Data on ZnO (wurtzite): biaxial strain in the plane normal to [001] and the resulting pressure

The pressure of ZnO (wurtzite) is to be brought to 6.71 GPa, within 0.20 GPa, by adjusting the biaxial strain in the plane normal to [001]. Each setting is calculated with r2SCAN using the unnamed plane-wave code. Calculations are available only at the following settings: -4.61, -4.29, -3.85, -2.17, +0.51, +0.6, +2.06, +2.49, +2.57 and +4.5 %.

At +4.5 %, the first run yields −5.78 GPa. The next run uses +0.51 % and gives −0.75 GPa. This choice follows from the value so far being too low, since stretching a crystal lowers the pressure in it. A linear estimate based on the last two runs gives about −5.408 %. Taking the nearest available setting, −4.61 %, the result is 7.28 GPa. A straight line through the last two runs reaches the target at about −4.247 %. The nearest available setting is −4.29 %, which gives 6.74 GPa. This is within the tolerance, and the search ends after four runs.